# A target change in volume per atom among point defects in crystals that contain sulfur

Using r2SCAN+rVV10 in VASP, candidates from 10 point defects in crystals that contain sulfur are calculated one after the other until one has a change in volume per atom within 0.3 % of 2.1 %. The table below collects the distance to the site's neighbours of each candidate, known from previous calculations.

| candidate | crystal structure | defect | mean distance to neighbours (Å) |
|---|---|---|---|
| W2TeSe2S | P3m1 | 8.33% Br | 2.6746 |
| W2SeS3 | P3m1 | 25% Ta | 2.5041 |
| WMo3Te4S4 | Pm | Ta-doped, cell of 24 atoms | 2.6029 |
| Ge8Se7S | Pm | I-doped, cell of 32 atoms | 2.9976 |
| ZrS2 | CdI2 type | Cd-doped, cell of 27 atoms | 2.6873 |
| Sn4Se3S5 | P3m1 | 8.33% Bi | 2.8135 |
| ZrSnS4 | P3m1 | 25% Sb | 3.0610 |
| Ge4Se3S | Pm | 16.7% Bi | 2.8722 |
| HfSeS | Cm | 11.1% N | 2.0400 |
| TaS2 | R-3m | I-doped, cell of 24 atoms | 2.8960 |

Among point defects in crystals that contain sulfur, a larger distance to the site's neighbours has mostly gone with a larger change in volume per atom in earlier results, so the choice is made with that in mind.

For HfSeS with 11.1% N, the first candidate, the calculated change in volume per atom is −2.1 %.

Since this falls short, a candidate with a larger distance to the site's neighbours is chosen: W2SeS3 with 25% Ta (2.5041 Å), which returns 2.0 %.

That matches the target within tolerance, and the search ends with this crystal.